Among 12 crystals of three elements, I look for a formation energy of -2.050 eV/atom within 0.090 eV/atom. Each candidate is calculated in turn with mBEEF in VASP 6.6.1. From earlier calculations, I have the following values of mean nearest-neighbour distance for the candidates.

```
candidate          mean nearest-neighbour distance (Å)
HfSiO4 (I4_1/amd)                                 1.70
CdSiO3 (R-3c)                                     1.90
InAuSe2 (R-3m)                                    2.78
NbAl2W5 (P-4m2)                                   2.55
Ba2AuN (R3m)                                      2.94
Al2W3Mo3 (R32)                                    2.53
ScIn3N4 (P-43m)                                   2.14
ZnGeSb2 (I-42d)                                   2.64
Mg3FeO4 (Pm-3m)                                   2.11
GaAgO2 (R-3m)                                     2.03
NaLi2Sb (Heusler)                                 2.90
La3ScO (Pm-3m)                                    2.76
```

Among crystals of three elements, a larger mean nearest-neighbour distance has mostly gone with a higher formation energy in earlier results, and I rely on this to choose among the candidates.

I start with ScIn3N4, whose formation energy comes out as -0.434 eV/atom. The result exceeds the target. I therefore choose HfSiO4, whose mean nearest-neighbour distance is smaller at 1.70 Å, and obtain -3.472 eV/atom. Following a straight line through the last two results, the target should lie near a mean nearest-neighbour distance of 1.91 Å. The closest remaining candidate, CdSiO3 at 1.90 Å, gives -2.031 eV/atom. I therefore take this crystal as the one I was looking for, since its result meets the target within the tolerance. In total I made three runs.